At what biaxial strain in the (0001) plane does the density of Hf5Se8S2 (P-3m1) come to 7.241 g/cm³, give or take 0.020 g/cm³? This search answers the question with PET-OMat-S+D3(BJ) calculations run in UPET. Runs are available at -1.5, 0, +1.5 and +3 % and at no other settings.

At 0 %, the starting point, the calculation yields 7.410 g/cm³. The value obtained so far is too high. Since stretching a crystal usually lowers its density, the next run uses +1.5 %, which gives 7.248 g/cm³. This is within the tolerance, so the search is complete.